## A search of crystals that contain iodine for a prescribed Fermi velocity

This entry searches 8 crystals that contain iodine for a Fermi velocity of 2.0 ×10⁵ m/s, allowing a deviation of 0.1 ×10⁵ m/s. Each candidate is calculated separately with vdW-DF-cx in SIESTA. Known in advance for all candidates is the mean atomic mass, as listed here:

| candidate | structure | mean atomic mass (u) |
|---|---|---|
| LaI2 | I4/mmm | 131 |
| Co2PI | P-6m2 | 69 |
| CoI2 | CdI2 type | 104 |
| FeI2 | CdI2 type | 103 |
| SbI2 | I4/mmm | 125 |
| BiI2 | I4/mmm | 154 |
| YI | P-3m1 | 108 |
| Ni2PI | P-6m2 | 69 |

For crystals that contain iodine, previous results indicate that the Fermi velocity is mostly higher where the mean atomic mass is higher. The choice of the next candidate is based on this trend.

1. BiI2 is calculated first and gives 5.4 ×10⁵ m/s.
2. The value lies above the target. The search therefore turns to FeI2, whose mean atomic mass of 103 u is lower, and obtains 1.0 ×10⁵ m/s.
3. According to a linear estimate, a mean atomic mass of approximately 115 u should meet the target. The nearest of the remaining crystals is YI, whose mean atomic mass is 108 u, and the calculation gives 2.1 ×10⁵ m/s.

This crystal therefore meets the requirement, and the search ends.